# Biaxial strain in the (001) plane as a control on the strain normal to the plane of Y2CdS4 (spinel)

Using PBEsol in the unnamed code, we searched for the biaxial strain in the (001) plane giving a strain normal to the plane of 3.8 % for Y2CdS4 (spinel), to within 0.4 %. The search was limited to the settings for which runs were possible, namely -3, -1.5, +1.5 and +3 %.

At +1.5 %, the first result was -2.0 %.

-3 % came next and gave 3.7 %. It was chosen because the value had been too low and a crystal that is stretched in a plane usually gets thinner across it.

The value was within the tolerance, which ended the search.